Matching the density of Mg3Zn5O8 (P3m1) to a target value through the biaxial strain in the (11-20) plane

The aim is a density of 4.66 g/cm³ for Mg3Zn5O8 (P3m1), within 0.01 g/cm³. The biaxial strain in the (11-20) plane required is searched for with PBEsol in VASP. Calculations are available for -1, 0, +1 and +2 % only.

The search is started at 0 %, which gives 4.62 g/cm³.

It is known that stretching a crystal usually lowers its density. As the current value is too low, −1 % is run next and gives 4.66 g/cm³.

With 4.66 g/cm³ at −1 %, the target is reached, and the search is completed after two runs.